We search 13 crystals of space group R3m for one with a minimum direct gap of 0.345 eV to within 0.080 eV, running PBE+D3(BJ) calculations in VASP 6.6.1 one candidate at a time. From earlier calculations we already know the volume per atom of each candidate:

```
candidate,volume per atom (Å³)
LaYGeI2,34.037
HgPbTe2,37.552
LiAsNF,12.146
NaLuH2F2,12.822
AgAuCl2O8,21.329
BiSb3Te2Se4,28.368
Zr2BrN2Cl,17.867
Cd2SeS,26.906
LaAlO3,13.495
AgAsNF,13.492
LiYPCl,21.235
YAgI2F2,26.543
MoSe2,19.696
```

For crystals of space group R3m, earlier results suggest a simple guide: a larger volume per atom usually comes with a smaller minimum direct gap.

For LiAsNF, the first candidate, we obtain 2.413 eV.

With the result above the target, the next choice is Cd2SeS, which has a larger volume per atom of 26.906 Å³. Its result is 0.689 eV.

A linear estimate from the last two results points to a volume per atom near 29.851 Å³. Among those left, BiSb3Te2Se4 is closest with 28.368 Å³, and its result is 0.295 eV.

That meets the target of 0.345 eV, and this crystal is the one we were after.